I tried to determine the biaxial strain in the (0001) plane at which ScZnGaO4 (R3m) reaches a mean nearest-neighbour distance of 2.0010 Å, allowing a deviation of 0.0004 Å. All runs were done with rVV10 in VASP. My calculations are limited to the settings -0.75, 0, +0.75 and +1.5 %.

For a starting point I chose 0 %. This gave 1.9958 Å. Because stretching a crystal usually moves its atoms apart, and my value was too low, I tried +1.5 % next and obtained 2.0013 Å. Since this lies within the tolerance, I took it as the final result and stopped. If I interpolate between the runs, exactly 2.0010 Å would be reached at about +1.418 %.